This search looks for the thickness of a film with (110) faces that brings the electron affinity of CdSe (zinc blende) to 4.22 eV (tolerance 0.02 eV). Calculations use PBE in VASP. The available settings are limited to 6.6, 8.8, 11 and 13.2 Å, and the answer must be sought among these.

First run at 8.8 Å: 4.39 eV. Above target. A second run at 6.6 Å should show the direction. It gives 4.21 eV. This falls within the tolerance of the target, and the search ends after two runs.